### Locating the biaxial strain in the (0001) plane at which C (R-3m) attains a required maximum zone-centre phonon frequency without LO shift

The aim here is to find the biaxial strain in the (0001) plane for which C (R-3m) has a maximum zone-centre phonon frequency without LO shift of 1715 cm⁻¹, to within 10 cm⁻¹. Calculations were carried out with VASP 6.6.1 at the r2SCAN+rVV10 level. Runs are available at -2, -1, 0, +1 and +2 % and at no other settings.

The initial setting of +2 % results in 1475 cm⁻¹. Since the first run was made at an extreme setting and the value obtained was too low, the remaining settings all lie on one side. Of these, 0 % is the next, and it gives 1590 cm⁻¹. A straight line through the last two runs reaches the target at about -2.2 %. The nearest available setting is -2 %, which gives 1712 cm⁻¹. With the target of 1715 cm⁻¹ now matched within the tolerance, the search ends after three runs.

A full record of the runs, in the order in which they were made, is given below.

```
strain (%)	max. phonon at Γ, no LO shift (cm⁻¹)
2	1475
0	1590
-2	1712
```